At which pressure does the density of Cs2InAgBr6 (Fm-3m) reach 4.989 g/cm³, within 0.040 g/cm³? I answer this with PET-MAD-S 1.6 calculations in UPET. The workflow only runs at a fixed set of settings, so I can choose among 0, 1.5, 3, 4.5 and 6 GPa and no other values.

At 0 GPa, the first calculation yields 4.763 g/cm³. At this point the result was too low. It is known that pressure raises the density, so the next run used 1.5 GPa and gave 5.010 g/cm³.

That is within the tolerance, so the search stops here. An interpolation between the runs puts the exact value of 4.989 g/cm³ at about 1.37 GPa.